## On the choice of biaxial strain in the (111) plane for a given minimum optical phonon frequency of BeO (zinc blende)

This search seeks the biaxial strain in the (111) plane for which BeO (zinc blende) has a minimum optical phonon frequency of 711.0 cm⁻¹, with a tolerance of 2.0 cm⁻¹. Each run is a PBE calculation performed in Quantum ESPRESSO 7.5. Within this study, a crystal can be evaluated at -1.6, -0.8, +0.8 and +1.6 % only.

A first calculation is made at +0.8 % and returns 678.7 cm⁻¹. The result lies below the target. To establish which way to proceed, the calculation is repeated at +1.6 %, with the result 656.1 cm⁻¹. A linear estimate from the two latest runs gives approximately -0.34 %. The nearest available setting is -0.8 %, where the result is 705.2 cm⁻¹. The direction of the last step was correct, but its size was insufficient. At -1.6 %, further along, the result is 710.6 cm⁻¹. With this result inside the tolerance, the search is complete after four runs.